# The minimum direct gap of crystals of space group Imma that contain oxygen: looking for a target value

The question in this section is which of 13 crystals of space group Imma that contain oxygen has a minimum direct gap of 0.47 eV, to within 0.10 eV. The minimum direct gap was calculated one candidate at a time with LDA in CP2K. For each of the candidates, the mean nearest-neighbour distance is known from previous calculations. These values are given below.

| candidate | mean nearest-neighbour distance (Å) |
|---|---|
| Cd2SnO4 | 2.0971 |
| MgTiO3 | 1.9448 |
| CdTiO3 | 1.9870 |
| MgAlGaO4 | 1.9256 |
| MgScGaO4 | 1.9975 |
| Zn2SnO4 | 1.9980 |
| InGaZnO4 | 2.0062 |
| TiZnO3 | 1.9148 |
| ZnCdSnO4 | 2.0370 |
| TiHgO3 | 1.9953 |
| GaInCdO4 | 2.0462 |
| MgGaInO4 | 2.0174 |
| ZnAlGaO4 | 1.9195 |

Among crystals of space group Imma that contain oxygen, previous results show that the minimum direct gap is mostly smaller where the mean nearest-neighbour distance is larger, so the choice was guided by the mean nearest-neighbour distance. For the first candidate, TiHgO3, the minimum direct gap is 1.39 eV. As this is too high, a crystal with a larger mean nearest-neighbour distance was needed, and ZnCdSnO4, at 2.0370 Å, gives 0.47 eV. Since this is within the tolerance, the search ended here with the crystal that was being looked for, having needed two runs.